To find out which biaxial strain in the (0001) plane brought the mean nearest-neighbour distance of AlIn4Sb3P2 (R3m) to 2.6789 Å (within 0.0009 Å), I did a series of calculations in MACE with MACE-MPA-0. Only the settings 0, +0.75, +1.5 and +2.25 % were available for runs, so I could not check anything in between.

The starting point was +2.25 %, and the run there gave 2.6915 Å.
The result so far was too high, and stretching a crystal usually moves its atoms apart. That pointed to +0.75 % as the next setting, which gave 2.6792 Å.
With that run inside the tolerance, the search was complete after two runs.